Among 15 crystals of three elements, we search for one with a density of 10.58 g/cm³, within 0.30 g/cm³. Candidates are calculated one at a time with PBEsol in VASP 6.6.1. For all candidates, the mean atomic mass is known beforehand:

```json
[
  {"candidate": "Hf4Al3C6 (P6_3/mmc)", "mean atomic mass (u)": 67},
  {"candidate": "BaSO4 (Cmcm)", "mean atomic mass (u)": 39},
  {"candidate": "ScNbGe4 (F222)", "mean atomic mass (u)": 71},
  {"candidate": "Zr6FeS2 (P-62m)", "mean atomic mass (u)": 74},
  {"candidate": "Co6NiPt (P4/mmm)", "mean atomic mass (u)": 76},
  {"candidate": "Na6Te5O (P31m)", "mean atomic mass (u)": 66},
  {"candidate": "In4NiAg (I422)", "mean atomic mass (u)": 104},
  {"candidate": "Zn3MoN4 (Pmn2_1)", "mean atomic mass (u)": 44},
  {"candidate": "TaNb3N4 (Pmmm)", "mean atomic mass (u)": 64},
  {"candidate": "CrMo5N6 (C2/m)", "mean atomic mass (u)": 51},
  {"candidate": "Ti2Al2Cu (R3m)", "mean atomic mass (u)": 43},
  {"candidate": "SrWO4 (I4_1/a)", "mean atomic mass (u)": 56},
  {"candidate": "ZnGeN2 (P2_1/c)", "mean atomic mass (u)": 42},
  {"candidate": "CrCoBr4 (Cmmm)", "mean atomic mass (u)": 72},
  {"candidate": "Y4CuIr3 (Im-3m)", "mean atomic mass (u)": 124}
]
```

In crystals of three elements, earlier results link a higher mean atomic mass mostly to a higher density. This trend guides which candidate comes next.

1. First, In4NiAg is calculated: 8.75 g/cm³.
2. Since the value falls short of the target, Y4CuIr3 follows, with a higher mean atomic mass (124 u) and a result of 10.60 g/cm³.

The result meets the target of 10.58 g/cm³ within tolerance, and the search ends with this crystal after two runs.